### Search for a target formation energy among crystals of four elements

The formation energy of 9 crystals of four elements is calculated one candidate after another with PBE in SIESTA 5.4.2, until one is within 0.0800 eV/atom of 0.7144 eV/atom. Values of the volume per atom from earlier calculations are available for the candidates and are summarised below.

| candidate | structure | volume per atom (Å³) |
|---|---|---|
| LaScAl2O6 | R3 | 10.7 |
| Zr2TiWSi8 | C222 | 15.2 |
| NaVNiO4 | Cmcm | 11.8 |
| Ta2NbWO8 | P-1 | 11.8 |
| CoH2SeO5 | C2/c | 10.9 |
| CoNi2PtSi4 | Pm | 13.0 |
| Nb2Ge3Pb4C3 | P3m1 | 22.9 |
| HfSi2SnS8 | Pmmm | 21.0 |
| Mg3GaInO6 | R3m | 12.4 |

The choice was guided by earlier results for crystals of four elements, in which a larger volume per atom mostly comes with a higher formation energy. For the first candidate, Mg3GaInO6, the result is −2.2445 eV/atom. Too low a value calls for a larger volume per atom. The next candidate, Nb2Ge3Pb4C3 with 22.9 Å³, gives 0.6728 eV/atom. The result matches the target of 0.7144 eV/atom, so this is the crystal sought. The search took two runs.